**Adjustment of share of K replaced by Rb to reach a specified volume per atom for KI (rock salt)**

This search addresses the share of K replaced by Rb at which KI (rock salt) attains a volume per atom of 48.58 Å³ (tolerance 0.30 Å³), using VASP at the PBEsol level. The accessible settings were limited to 0, 25, 75 and 100 %, and no intermediate values were considered.

The first run, at 25 %, gives 44.67 Å³. A value below the target is obtained, so a second point is required to establish the trend. At 75 %, 47.38 Å³ results. A straight line through the last two runs reaches the target at about 97 %. The nearest available setting, 100 %, gives 48.65 Å³. This result is within the tolerance, so the search was concluded.